# Locating a crystal of specified minimum direct gap among crystals of space group P3m1 that contain sulfur

Candidates are drawn from 12 crystals of space group P3m1 that contain sulfur, and for each in turn the minimum direct gap is calculated with HSEsol in VASP. The aim is a value of 1.0 eV, within 0.1 eV. Structural relaxation had been carried out earlier with r2SCAN. Each candidate's mean atomic mass, known beforehand, is given in the table below.

| candidate | mean atomic mass (u) |
|---|---|
| MgZn5Te5S | 85.11 |
| MgZn2SeS2 | 49.69 |
| Zn3Cd3Se2S4 | 68.30 |
| Hg2Pb4SeS5 | 122.44 |
| Mg3Zn3Se2S4 | 46.27 |
| Mg6Te2Se3S | 55.83 |
| Cd6Te2Se3S | 99.89 |
| Zn5CdTe5S | 92.45 |
| Zn3CdSe2S2 | 66.33 |
| Zn6Te2Se3S | 76.37 |
| Zn5HgTe5S | 99.80 |
| Zn4Hg2SeS5 | 75.16 |

Earlier results for crystals of space group P3m1 that contain sulfur show that those with a higher mean atomic mass mostly have a smaller minimum direct gap. This guides the choice of candidate.

For MgZn5Te5S, the first candidate, the minimum direct gap comes out at 1.4 eV. The value lies above the target, so Zn5HgTe5S, whose mean atomic mass of 99.80 u is higher, is calculated next, giving 0.6 eV. A linear estimate from the last two results places the target near a mean atomic mass of 92.45 u. The closest remaining candidate is Zn5CdTe5S, at 92.45 u, which yields 1.0 eV. This crystal meets the target within the tolerance and is the one sought, found after three runs.